Search for the number of layers that brings the minimum direct gap of Sn2SeS3 (Pm) to 0.87 eV, within 0.01 eV, using PBE+D3(BJ) calculations in the unnamed plane-wave code. Possible settings for the runs: 1, 2, 3 and 4 layers only.

First run at 1 layer: 1.14 eV. An end setting was used first and its value is too high. Only one side is left to search, and 3 layers comes next, with 0.94 eV.

Still short of the target after the last step, so further in the same direction, to 4 layers. Result: 0.87 eV. Inside the tolerance, so search finished. Total: three runs.